At which biaxial strain in the (0001) plane does the volume per atom of Mn2TeSe (P-6m2) come to 21.610 Å³, within 0.040 Å³? This was answered with PET-OMat-S calculations in UPET 0.3.1. Runs were possible only at -1.6, -0.8, 0, +0.8 and +1.6 %.

A first calculation at 0 % returned 21.200 Å³.

It is known that stretching a crystal usually gives it more volume. Because the current value was too low, +1.6 % was chosen next. It gave 21.610 Å³. This was within the tolerance, and the search for 21.610 Å³ ended after two runs.